**Matching a target formation energy in Al2In3Sb5 (Imm2) through the share of In replaced by Ga**

Which share of In replaced by Ga brings the formation energy of Al2In3Sb5 (Imm2) to -0.148 eV/atom, give or take 0.001 eV/atom? The calculations below, done with PBE in VASP, settle it. Keep in mind that calculations could only be done for 0, 33.3, 66.7 and 100 %.

Starting at 100 %, the result is -0.161 eV/atom. With the first run at the end of the range already too low, the search could only move one way. Running 66.7 % gave -0.148 eV/atom. That matches -0.148 eV/atom within tolerance, so the search is done.